## Finding the biaxial strain in the (0001) plane that gives ZrHfTi2S8 (P3m1) the minimum direct gap I want

The question is at which biaxial strain in the (0001) plane the minimum direct gap of ZrHfTi2S8 (P3m1) reaches 0.15 eV, within 0.01 eV, and optB88-vdW calculations in CP2K are used to find it. The choice is restricted to 0, +1.5, +3 and +4.5 %, since those are the only settings at which runs can be made.

The first run, at 0 %, gives 0.42 eV.

The first run used the setting at the very end of the range, and its result was too high, so the search continued with the settings on the only side left, beginning with +1.5 %. It gave 0.31 eV.

From a straight line through the last two runs, the target should be met at around +3.7 %. The closest setting is +3 %, and it gives 0.23 eV.

A straight line through the last two runs reaches the target at about +4.5 %. The nearest available setting is +4.5 %, which gives 0.15 eV.

That is within the tolerance of the target, so the search stops here.